We are looking for an elastic constant C33 of 73 GPa, within 4 GPa, among 13 crystals of space group I4mm that contain tin. The elastic constant C33 is calculated for one crystal at a time, with PET-OMat-S in UPET 0.3.1.

For each candidate, the formation energy is known from earlier calculations and is shown in the table.

| candidate | formation energy (eV/atom) |
|---|---|
| LuCo2GeSn | -0.3738 |
| GaNiSn | -0.0328 |
| DyCo2GeSn | -0.4225 |
| InSnBi | 0.0442 |
| InCuSn | 0.0828 |
| LaRhSn3 | -0.6560 |
| SrPtSn3 | -0.6161 |
| GaCuSn | 0.0846 |
| HfTiSnN3 | -0.8321 |
| Cu2AuPdSn2 | -0.1829 |
| LaNi2SiSn | -0.6326 |
| BaCuSn3 | -0.3953 |
| Cu2Au2SnSb | -0.0722 |

To choose the next candidate, we use a trend from earlier results for crystals of space group I4mm that contain tin: where the formation energy is higher, the elastic constant C33 is mostly lower.

First up is Cu2AuPdSn2, with a result of 127 GPa.

That's above the target. Next is GaCuSn, whose formation energy is higher at 0.0846 eV/atom, and it gives 74 GPa.

That matches the target of 73 GPa, so the search ends with this crystal.